Here we look for a biaxial strain in the (0001) plane that brings the minimum direct gap of W2Mo2Se5S3 (P3m1) to 1.137 eV. The tolerance is 0.020 eV. The runs use PBE+D3(BJ) in GPAW. Pick from -1.6, -0.8, 0, +0.8 and +1.6 %. Those are the only settings we can run.

First run: at 0 %, we get 0.948 eV. This is below the target. One point alone shows no direction, so we add a run at -0.8 %. It gives 1.040 eV. A straight line through the last two runs reaches the target at about -1.64 %. The nearest available setting is -1.6 %. It gives 1.142 eV. The run at -1.6 % gives 1.142 eV, which meets the target. The search took three runs.